The task is to find the biaxial strain in the (0001) plane at which the in-plane stress of KNaI2 (R-3m) reaches 0.28 GPa, within 0.06 GPa. We answer it with r2SCAN calculations in VASP 6.6.1. Here the available settings are -3, -1.5, +1.5 and +3 %, and results exist for no others.

At −1.5 %, the first run gives a value of −0.38 GPa.

As the value we have is too low, we use the fact that more stretching needs more tensile stress to decide where to go next. This points to +1.5 %, for which the calculation gives 0.28 GPa.

This meets the target of 0.28 GPa within the tolerance, which ends the search.